Target minimum direct gap for Sc4InN5 (R-3m): search over biaxial strain in the (0001) plane

At which biaxial strain in the (0001) plane does the minimum direct gap of Sc4InN5 (R-3m) reach 1.357 eV, within 0.010 eV? We answer this with PW91 calculations in FLEUR MaX-R8.1. All crystals entered the calculations in structures previously relaxed with PBEsol. Runs are possible only at -1.6, -0.8, 0, +0.8 and +1.6 %, so the answer is limited to these settings.

Starting from 0 %, the calculation returns 1.418 eV. The first value is too high, and one point gives no direction. The run at +0.8 % returns 1.478 eV.

A linear estimate from the last two runs puts the target near −0.81 %. We run at −0.8 %, the closest available setting, and obtain 1.355 eV. With this, the target is met and the search is complete.